The density of SiSnC2 (P3m1) is to reach 5.283 g/cm³, within 0.010 g/cm³, by choice of the strain along [1-100] under uniaxial stress. Runs use PET-MAD-S 1.6 in UPET 0.3.1. No settings other than -3, -1.5, 0, +1.5 and +3 % are available for runs.

At −3 % the result is 5.485 g/cm³. The current value is too high. It is known that stretching a crystal usually lowers its density. The next setting is therefore −1.5 %, giving 5.436 g/cm³. A straight line through the last two runs reaches the target at about +3.2 %. The nearest available setting, +3 %, gives 5.288 g/cm³. The result is within the tolerance, and the search stops.